At what strain along [010] under uniaxial stress does ZnAl6SnN8 (Pm) have a band gap of 3.46 eV, within 0.01 eV? HSE06@PBE runs in GPAW 26.7.0 are used to find out. The crystal structures were relaxed beforehand with PBE. The available settings are -4.5, -3, -1.5 and 0 %, and nothing in between can be run.

At 0 %, the first result is 3.60 eV. Already at an end of the range, the first run gave a value that is too high. That leaves settings on one side only. Next is -1.5 %, which gives 3.54 eV. Drawing a straight line through the last two results puts the target at about -3.5 %. The run at -3 %, the nearest setting, gives 3.46 eV. Here the search ends, since the result is within the tolerance.